## Matching a target formation energy within crystals of four elements

I search 12 crystals of four elements for a formation energy of -0.8159 eV/atom, within 0.1000 eV/atom, calculating each candidate in turn with r2SCAN in VASP 6.6.1. The volume per atom of each candidate is known from earlier calculations and is listed below.

| candidate | volume per atom (Å³) |
|---|---|
| TiSi2GeO8 (Immm) | 8.84 |
| GeSn4PbSe6 (C2/m) | 26.87 |
| Ba2CoWO6 (Fm-3m) | 13.23 |
| ScAl3Ga4N8 (Pm) | 11.41 |
| HfTiPb2O6 (P4/mmm) | 13.14 |
| Al2Ni6BiSb (Pmm2) | 14.64 |
| HfTa4NbC6 (P3m1) | 11.38 |
| HfTi2NbN4 (P4/mmm) | 10.43 |
| Rb2Li2SeS (P4mm) | 24.97 |
| TaNb2VO8 (Cmm2) | 11.57 |
| ScAg2BiS4 (P2/m) | 20.91 |
| Hf2NbAlO8 (I-4) | 10.43 |

For crystals of four elements, earlier results link a larger volume per atom to a higher formation energy in most cases. I pick candidates with this in mind.

I start with TiSi2GeO8, which gives -2.6953 eV/atom.

Since this falls short, the next candidate should have a larger volume per atom. I choose ScAg2BiS4, at 20.91 Å³, and get -0.8399 eV/atom.

That matches the target of -0.8159 eV/atom within the tolerance, and I stop after two runs.